Using GPAW with r2SCAN, I searched for the pressure at which the density of CaC2 (I4/mmm) comes to 2.64 g/cm³, within 0.03 g/cm³. The runs are limited to the following settings: 0, 5, 10, 15 and 20 GPa.

At 0 GPa the result is 2.23 g/cm³.

The value so far is too low. Since pressure raises the density, the next run goes to 5 GPa, which gives 2.40 g/cm³.

A straight line through the last two runs reaches the target at about 12.1 GPa. The nearest available setting is 10 GPa, which gives 2.53 g/cm³.

The last two runs, joined by a straight line, hit the target at roughly 14.2 GPa. 15 GPa is the nearest setting I can use, and it gives 2.65 g/cm³.

Close enough to the target of 2.64 g/cm³. Done after four runs.

The table below lists every run so far, oldest first.

| pressure (GPa) | density (g/cm³) |
|---|---|
| 0 | 2.23 |
| 5 | 2.40 |
| 10 | 2.53 |
| 15 | 2.65 |